# Finding the biaxial strain in the (0001) plane that gives WMoSeS3 (P3m1) a chosen band gap

We want the biaxial strain in the (0001) plane at which WMoSeS3 (P3m1) has a band gap of 1.268 eV. A deviation of up to 0.004 eV is acceptable. The calculations use HSE06@PBE in GPAW. Structure relaxation was done separately, with PBE+D3(BJ). Runs are available only at -2, -1, 0, +1 and +2 %.

The first run, at 0 %, gives 1.256 eV.

We are below the target. To learn the direction, a second run is needed. At -1 % it gives 1.276 eV.

The search ends without a match. Settings -1 % and 0 % sit next to each other. Their results enclose 1.268 eV. Neither is close enough. The best run is -1 %, giving 1.276 eV. A linear estimate places the target at about -0.6 %.